Searching crystals of the WC type for a target lattice parameter c

Which of 10 crystals of the WC type has a lattice parameter c of 4.1313 Å, within 0.0700 Å? We calculate the lattice parameter c one candidate at a time with LDA in GPAW 26.7.0.

For every candidate, the mean atomic mass is known in advance. Here they are:

```
candidate  mean atomic mass (u)
IrRu                     146.64
TiN                       30.94
AlP                       28.98
ScN                       29.48
CuRu                      82.31
GaP                       50.35
MoB                       53.38
BP                        20.89
ZrHf                     134.86
InN                       64.41
```

Among crystals of the WC type, a higher mean atomic mass has mostly gone with a larger lattice parameter c in earlier results. We use that to guide the choice. The search begins with TiN. Its lattice parameter c is 2.6542 Å. Below the target. CuRu has a higher mean atomic mass, 82.31 u, and gives 4.2557 Å. From a straight line through the last two results, the target lies at a mean atomic mass of about 78.32 u. The best match left is InN, with 64.41 u, and it gives 2.8808 Å. The search stops here without a match. Going by the results so far and the rule that guided the search, the crystal we are after should have a mean atomic mass between 64.41 u and 82.31 u, but none of the candidates not yet tried falls in that range. The closest result came from CuRu, at 4.2557 Å. This took three runs in total.